Among 9 crystals of space group P3m1, we searched for one with a volume per atom of 22.124 Å³, within 0.600 Å³, calculating the volume per atom with PET-OMAD-S in UPET for one candidate at a time.

The previously known mean atomic mass of the candidates is tabulated below.

| candidate | mean atomic mass (u) |
|---|---|
| Mg2CuAsP | 44 |
| BeGeSb2 | 81 |
| Ti2VCN2 | 31 |
| TaNb5CN5 | 61 |
| PtTeSe | 134 |
| In2Cu2Au | 111 |
| Zn3Hg3Te5Se | 126 |
| Ga3AsPN | 55 |
| YAuS2 | 87 |

Earlier results for crystals of space group P3m1 showed that those with a higher mean atomic mass mostly had a larger volume per atom. This trend guided the choice of candidates. The first candidate was In2Cu2Au, with a calculated volume per atom of 17.516 Å³. To raise the result, we selected PtTeSe, whose mean atomic mass of 134 u was higher, and obtained 21.973 Å³. This crystal was accordingly the one sought, and no further candidates were examined after two runs.